Target: a mean nearest-neighbour distance of 2.765 Å ± 0.004 Å for FeCoAgPb (F-43m). The setting varied is pressure, and each run is a PBE calculation in VASP. The available settings are limited to 0, 3, 6 and 12 GPa.

Run 1 is at 0 GPa and gives 2.790 Å.

The value so far is too high. Since pressure usually brings the atoms closer together, the next run used 3 GPa, which gave 2.762 Å.

This meets the target within the tolerance, and the search finished after two runs.